**On the biaxial strain in the (001) plane required for a given in-plane stress of CeNi4Si (Cmmm)**

This section seeks the biaxial strain in the (001) plane that brings the in-plane stress of CeNi4Si (Cmmm) to 1.8 GPa within 0.4 GPa, using a series of PBE calculations in VASP 6.6.1. The set of settings at which calculations were possible is limited to -1.5, -0.75, +0.75 and +1.5 %.

The search begins at +1.5 %, where the value obtained is 3.3 GPa. Given that the present result is too high, and given that more stretching needs more tensile stress, the appropriate next setting is -0.75 %. It gives -1.9 GPa.

A linear estimate from the last two runs places the target near +0.85 %. The closest setting that can be used is +0.75 %, and there the value is 1.7 GPa. Since this agrees with the target of 1.8 GPa to within the tolerance, the search concludes after three runs.